## Identification of a crystal with a given elastic constant C44 among crystals that contain gallium

The search concerned 9 crystals that contain gallium. An elastic constant C44 of 66.6 GPa, with a tolerance of 2.0 GPa, was to be found, and the candidates were calculated one at a time at the SevenNet-l3i5+D3(BJ) level with SevenNet.

For each candidate, the formation energy was determined in earlier calculations. These values are listed in the following table.

| candidate | structure | formation energy (eV/atom) |
|---|---|---|
| Mg2AlGa3O8 | R-3m | -2.419 |
| GaInS3 | R32 | -0.626 |
| AlGaCu2O4 | P-3m1 | -1.720 |
| AgGaS2 | I-42d | -0.576 |
| AlGaIn2S6 | R3 | -0.760 |
| GaInSe2 | P-6m2 | -0.505 |
| Ga4Te2SeS | P3m1 | -0.426 |
| ScAlGa2O6 | R3 | -2.596 |
| CaLiGaAs2 | P3m1 | -0.795 |

In earlier results for crystals that contain gallium, candidates with a higher formation energy mostly showed a lower elastic constant C44. The search is directed accordingly. The search was started with AgGaS2. Its elastic constant C44 was found to be 13.6 GPa. A result below the target was obtained, so Mg2AlGa3O8 was selected, having a lower formation energy of -2.419 eV/atom. The calculation gave 67.4 GPa. This crystal meets the tolerance and is recorded as the result of the search, which required two runs.